Our question is which of 16 crystals that contain germanium has a formation energy equal to -1.21 eV/atom, within a tolerance of 0.10 eV/atom. We answer it by calculating one candidate at a time, with r2SCAN in the unnamed code. Before we begin, it is helpful to see the mean nearest-neighbour distance of each candidate. The values in the table come from earlier calculations.

| candidate | mean nearest-neighbour distance (Å) |
|---|---|
| TiGe3N4O2 (P1) | 1.79 |
| Hf4SiGeSn2O16 (P-4m2) | 1.86 |
| Si2Ge3SnN8 (R-3m) | 1.87 |
| Ni4Si3Ge (R3) | 2.35 |
| RuSiGe (P4/nmm) | 2.42 |
| SiGeN2O (Cc) | 1.69 |
| MgSc2GeO6 (P2_1/c) | 1.94 |
| Mg2GeO4 (I-42d) | 1.82 |
| Li6WGeS8 (P-42m) | 2.30 |
| Si3GeO8 (P4/mmm) | 1.98 |
| Ni4Pd4Si5Ge3 (Pm) | 2.35 |
| Ge3Sn (P-6m2) | 2.51 |
| Al4Ga4SiGe3O20 (P1) | 1.77 |
| Si7Ge4Pb (Cm) | 2.40 |
| LuNi2Ge2 (I4/mmm) | 2.47 |
| GeSn (zinc blende) | 2.65 |

Earlier results for crystals that contain germanium show that those with a larger mean nearest-neighbour distance mostly have a higher formation energy. We use this trend to guide our choice.

To begin with, we calculate Si2Ge3SnN8 and find a formation energy of -0.24 eV/atom.

This is too high, so we next choose a crystal with a smaller mean nearest-neighbour distance: SiGeN2O, whose mean nearest-neighbour distance is 1.69 Å. It gives -1.24 eV/atom.

This crystal meets the target within the tolerance, which concludes the search.